Here the biaxial strain in its plane is varied until the ionisation energy of TiSnS4 (single layer) comes to 6.49 eV, allowing 0.01 eV either way. Each run is a PBE calculation in VASP. Of all the settings one might want, only -1, 0, +1 and +2 % can actually be computed.

Starting at 0 %, the calculation gives 6.40 eV. Since the result is too low and a single run cannot tell the direction, I checked -1 % as well. The result there is 6.31 eV.

Fitting a straight line to the last two runs gives roughly +1.0 %. Taking the nearest available setting, +1 %, the result is 6.49 eV. That counts as a match for the target, and the search is finished after three runs.